Band gap of crystals that contain nitrogen: locating a target value

Task: find, among 13 crystals that contain nitrogen, a crystal whose band gap is 2.79 eV (tolerance 0.10 eV). Method: r2SCAN, program: VASP, one candidate per run. The structures used here are those relaxed with PBEsol.

The candidates, with their known mean atomic mass:

```
candidate          mean atomic mass (u)
B5Sb2AsN2 (C2)                    40.05
Ge3N4 (P31c)                      39.13
Zr2CN (P4/mmm)                    52.12
Sc4InN5 (R-3m)                    36.47
ScGa2InB4N8 (C2)                  28.41
Hf2MoCN2 (P3m1)                   82.16
AlGa2N3 (Cm)                      34.74
Zr3N4 (Fd-3m)                     47.10
YSc2InN4 (P4/mmm)                 43.71
ZrTaCN (R3m)                      74.55
Hf3Ge3N8 (Pm)                     61.82
Zn3NCl3 (Pm-3m)                   45.21
Hf2CrN3 (C2/c)                    75.17
```

For crystals that contain nitrogen, earlier results indicate that the band gap is mostly smaller where the mean atomic mass is higher. The choice of candidates follows this trend.

For ZrTaCN, the first candidate, the calculated band gap is 0.00 eV.

The last result is too low, so the next candidate has a lower mean atomic mass: AlGa2N3, with 34.74 u. It gives 3.05 eV.

A straight line through the last two results puts the target at a mean atomic mass of about 38.13 u. Of the remaining candidates, Ge3N4 comes nearest (39.13 u). It gives 2.78 eV.

This is the crystal that was looked for. The search took three runs.